The aim here is to find the pressure at which MgZnO2 (P-4m2) has a density of 4.612 g/cm³ to within 0.020 g/cm³. We address this with AM05 in ABINIT. Runs are available at 0, 4, 8 and 12 GPa and at no other settings.

At 0 GPa, the starting point, the result is 4.259 g/cm³. The value so far is too low. Since pressure raises the density, the next run moved to 8 GPa, which gave 4.504 g/cm³. From a straight line through the last pair of results, the target should be reached near 11.5 GPa. The nearest setting available to us is 12 GPa, and it yields 4.614 g/cm³. That result lies within the tolerance, and no further runs were needed. The search took three runs in total.